We run VASP with PBE at several values of the strain along [001] under uniaxial stress until the volume per atom of Ni5Pt (Pmmm) lies within 0.006 Å³ of 11.808 Å³. The setup permits runs at -3, -2, -1 and 0 %. No intermediate or further settings enter the calculation.

We start at -2 % and obtain 11.721 Å³. So far the value is too low. We know that stretching a crystal usually gives it more volume. The next run therefore uses 0 % and returns 11.804 Å³. The value falls within the tolerance. We stop the search.